This search looks for the shear strain between [0001] and [11-20] that brings the mean nearest-neighbour distance of KSbO3 (R-3) to 2.1333 Å, with a tolerance of 0.0008 Å, using MACE-MPA-0 calculations run in MACE. The calculations are restricted to the following settings: 0, +2.25, +4.5 and +6.75 %.

The first run, at 0 %, gives 2.1440 Å. Since the value from the first run is too high and that run already used the end of the range, every remaining candidate lies on one side. The next candidate, +2.25 %, gives 2.1384 Å. Drawing a straight line through the two most recent points gives roughly +4.3 % for the target. The closest setting we can use is +4.5 %, and it yields 2.1328 Å. The search is therefore complete after three runs.